**The pressure at which Sc2Ge2O7 (C2/m) reaches a chosen lattice parameter b**

Problem: find the pressure for which the lattice parameter b of Sc2Ge2O7 (C2/m) is 8.707 Å, within 0.010 Å. Method: calculations with rigid-ion Morse, carried out in LAMMPS 22 Jul 2025. Only the settings 0, 3, 6, 9 and 12 GPa are available for the runs, so the answer has to be one of these.

Starting at 9 GPa, we obtain 8.534 Å. It is known that pressure usually shortens the lattice parameters. Since the value so far is too low, this points the search toward 3 GPa, and that setting gives 8.647 Å. The linear estimate from the last two runs is about −0.2 GPa. The closest setting we can use is 0 GPa, and there the result is 8.704 Å. This meets the target of 8.707 Å within the tolerance, and the search ends.